Crystals that contain yttrium: selection by basal-plane product of resistivity and mean free path

Among 10 crystals that contain yttrium, one with a basal-plane product of resistivity and mean free path of 16.84 ×10⁻¹⁶ Ω m² (tolerance 0.50 ×10⁻¹⁶ Ω m²) is sought. Candidates are calculated one by one using PBEsol in VASP. Earlier calculations give the following values of volume per atom for the candidates.

| candidate | structure | volume per atom (Å³) |
|---|---|---|
| YC2 | P6/mmm | 9.7 |
| Y3Zn2Au | P4/mmm | 21.9 |
| Y3Zn2Pd | P4/mmm | 21.4 |
| YZnSn | P6_3/mmc | 21.7 |
| YAgSn | P6_3mc | 22.9 |
| Li2YB2C | I4/mmm | 12.5 |
| YNi2B2C | I4/mmm | 10.6 |
| Y3Mg2In | P-3m1 | 26.0 |
| YC2 | I4/mmm | 13.5 |
| YGa2 | P6/mmm | 20.2 |

In earlier results for crystals that contain yttrium, volumes per atom and basal-plane products of resistivity and mean free path mostly moved in the same direction: a larger volume per atom, a larger basal-plane product of resistivity and mean free path. This trend guides the selection here. First candidate: YC2 (I4/mmm). Calculated basal-plane product of resistivity and mean free path: 11.83 ×10⁻¹⁶ Ω m². Since the result is below target, Y3Zn2Pd is chosen for its larger volume per atom of 21.4 Å³. It gives 13.19 ×10⁻¹⁶ Ω m². The value falls short of the target. Next is YAgSn, which has a larger volume per atom (22.9 Å³). Result: 52.29 ×10⁻¹⁶ Ω m². By a linear estimate the target corresponds to a volume per atom of about 21.5 Å³. The nearest remaining candidate, YZnSn (21.7 Å³), gives 20.15 ×10⁻¹⁶ Ω m². Search closed without a match. From the results so far and the rule guiding the search, the wanted crystal should have a volume per atom between 21.4 Å³ and 21.7 Å³, yet none of the untried candidates falls in that range. The closest result was that of YZnSn, at 20.15 ×10⁻¹⁶ Ω m².